### Searching crystals of three elements for a target formation energy

Among 9 crystals of three elements, one with a formation energy of -0.602 eV/atom to within 0.050 eV/atom is sought. Each candidate in turn is calculated with PBE in GPAW.

For all candidates, the mean atomic mass is known beforehand. It is listed below.

```
candidate          mean atomic mass (u)
KBiS2 (R-3m)                      78.05
NaCuO (P4/mmm)                    34.18
SrCaPt10 (P6/mmm)                173.21
GaAuSe2 (P3m1)                   106.16
Zr3CN2 (Immm)                     52.28
LuNi2Ge2 (I4/mmm)                 87.52
Ge2Sn5C3 (P3m1)                   77.48
GeSnO3 (Amm2)                     47.87
Mn4FeNi5 (P4/mmm)                 56.91
```

Previous results for crystals of three elements show mean atomic mass and formation energy rising mostly together, those with a higher mean atomic mass having a higher formation energy. This guides the selection.

First, GeSnO3 is calculated. Its formation energy comes out as -1.224 eV/atom. This is too low, so a crystal with a higher mean atomic mass comes next: LuNi2Ge2, with a mean atomic mass of 87.52 u. It gives -0.622 eV/atom. This crystal is therefore the one sought, and the search ends.